### In2AsN (P3m1): biaxial strain in the (10-10) plane required for a given mean nearest-neighbour distance

The biaxial strain in the (10-10) plane is sought at which In2AsN (P3m1) has a mean nearest-neighbour distance of 2.280 Å (tolerance 0.001 Å). Runs are done with PET-OMAD-S in UPET 0.3.1. No settings other than -1.5, -1, -0.5 and 0 % can be run.

Starting at 0 %, the result is 2.292 Å. The result so far is too high, and stretching a crystal usually moves its atoms apart. On that basis the search continues with -1 %, which returns 2.283 Å.

A straight line through the two latest points meets the target near -1.33 %, so -1.5 % is chosen. Result: 2.280 Å. This agrees with the target within tolerance, which ends the search.